Target: a volume per atom of 11.79 Å³, within 0.40 Å³, among 12 crystals of space group R3 that contain germanium. Method: PET-MAD-S 1.6 in UPET, one candidate per run.

The following table lists the candidates with their mean atomic mass, which is known beforehand.

```
candidate   mean atomic mass (u)
Cd2SiGeO6                  42.15
Si3Ge3N8                   29.59
Co3PdSi3Ge                 55.01
MgCdGe2O6                  37.80
Co3PtSi3Ge                 66.10
Co4Si3Ge                   49.08
GePb6C5                   114.66
Ru4GeSn3                  104.13
Li2WGeSe6                  74.42
Li2WGeS6                   46.27
MgCdGeSnO6                 42.40
Co8Si3Ge5                  57.43
```

A guide for the search comes from earlier results for crystals of space group R3 that contain germanium. Within this group, a higher mean atomic mass mostly goes with a larger volume per atom.

Candidate 1 is Cd2SiGeO6, giving 10.82 Å³. The value is too low. We move to a higher mean atomic mass and take Co4Si3Ge (49.08 u), which gives 10.84 Å³. Since the value is too low, the next crystal should have a higher mean atomic mass. The choice is Co8Si3Ge5, at 57.43 u, and it yields 11.36 Å³. Joining the last two results by a straight line gives a mean atomic mass of roughly 64.33 u for the target. The nearest candidate left is Co3PtSi3Ge (66.10 u), and it gives 11.86 Å³. The deviation is within the tolerance. The crystal sought has therefore been found after four runs.